The task: find the biaxial strain in the (010) plane that gives Ta2W3 (Fmmm) a density of 18.35 g/cm³, within 0.03 g/cm³. We use PBEsol in VASP. Only the settings -1.2, 0, +1.2 and +2.4 % are available for a run, and the search stays within them.

A first run at −1.2 % returns 18.78 g/cm³. So far the value is too high. We know that stretching a crystal usually lowers its density. This points to +1.2 % as the next setting, and it yields 18.36 g/cm³. The search ends here, since the result matches 18.35 g/cm³ within the tolerance.